At which pressure does the lattice parameter c of CuAgCl2 (R3m) come to 21.2784 Å, within 0.0500 Å? I settle this with AM05 calculations in VASP. My calculations are restricted to the settings 0, 1.5, 3 and 6 GPa, so I cannot evaluate any value in between.

Run 1 is at 0 GPa. It gives 20.3563 Å. The first run, at the extreme end of the available settings, gave a result that was too low, so only the settings on one side of it remain. I continue with 3 GPa, which gives 20.6418 Å. The last change was correct in direction but insufficient. The run at 6 GPa gives 21.2672 Å. This is within the tolerance, so I stop here.